# Which of the crystals that contain boron has the wanted formation energy

Let's find which of 12 crystals that contain boron reaches a formation energy of -0.1941 eV/atom, within 0.0400 eV/atom. The formation energy of each candidate comes from PBEsol in ABINIT, one at a time.

So before starting, here is the volume per atom of each candidate, as found in earlier calculations.

| candidate | structure | volume per atom (Å³) |
|---|---|---|
| ScBN2 | P3m1 | 10.0 |
| WMoB4 | P-6m2 | 9.1 |
| In2BP3 | P3m1 | 20.6 |
| ScBN2 | R3m | 9.8 |
| VCrB7C | Pm | 7.3 |
| BP | zinc blende | 11.6 |
| Al2BP3 | P3m1 | 17.4 |
| In2BAsP2 | I-4m2 | 20.8 |
| BSbAsP | R3m | 18.1 |
| In2BSb3 | I-4m2 | 28.3 |
| B5SbAs2P2 | Imm2 | 13.5 |
| BSbP2 | P3m1 | 17.2 |

Among crystals that contain boron, a larger volume per atom has mostly gone with a higher formation energy in earlier results, so we can use the volume per atom as a guide.

First we calculate In2BAsP2. The result is 0.0980 eV/atom.

The value is above the target, so we move to BSbP2, with its smaller volume per atom of 17.2 Å³. It gives 0.0778 eV/atom.

Too high. We go to a smaller volume per atom and take BP, whose volume per atom is 11.6 Å³. That gives -0.4381 eV/atom.

A linear estimate from the last two results points to a volume per atom of roughly 14.2 Å³. So we take B5SbAs2P2, whose volume per atom is 13.5 Å³, and get -0.0466 eV/atom.

So where does that leave us? Going by the results so far and the rule we used to steer the search, the crystal we want should have a volume per atom somewhere between 11.6 Å³ and 13.5 Å³. None of the candidates we haven't tried yet falls in that window. The closest we got was B5SbAs2P2, at -0.0466 eV/atom, so after four runs this is where the search ends without a match.